I searched 11 crystals that contain selenium for a density of 4.7 g/cm³, allowing 0.1 g/cm³ either way, calculating one candidate at a time with PET-OMat-S+D3(BJ) in UPET 0.3.1.

The table below gives the known mean atomic mass of every candidate.

```
candidate            mean atomic mass (u)
Bi4Sb4Te3Se3S6 (Pm)                   107
Cu2WSe2S2 (Fmm2)                       76
ZrSe2 (Pca2_1)                         83
NbSeSBr2 (P-1)                         73
BiSb3Te3Se3 (Pm)                      119
In2Se3 (Cmc2_1)                        93
Ga3Se2S (Cm)                           67
Hf2Sn2Se5S3 (Cm)                       90
Sb2TeSe2 (R3m)                        106
GaInTeSe (Cm)                          98
Zr3TiSe8 (Pmm2)                        79
```

In my earlier results for crystals that contain selenium, those with a higher mean atomic mass mostly also have a higher density. I used this to guide the choice, but only within crystals that contain selenium. The search began with NbSeSBr2, which gave a density of 4.9 g/cm³. Since the result was too high, the next candidate needed a lower mean atomic mass. I chose Ga3Se2S, with 67 u, and got 4.7 g/cm³. That matches the target of 4.7 g/cm³ within the tolerance, which makes this crystal the one sought. The search took two runs.